The aim is to determine the thickness of a film with (001) faces for which InN (rock salt) attains a mean nearest-neighbour distance of 2.3062 Å, within a tolerance of 0.0010 Å. The calculations are carried out in VASP 6.6.1 with PBEsol. Calculations are available only at the following settings: 4.6, 9.3, 13.9 and 18.6 Å.

The first run, at 4.6 Å, gives 2.2948 Å. At the extreme setting used first, the value was too low. This leaves only the settings on one side to be tried. The run at 9.3 Å gives 2.3055 Å. This value meets the target of 2.3062 Å within the tolerance, which concludes the search.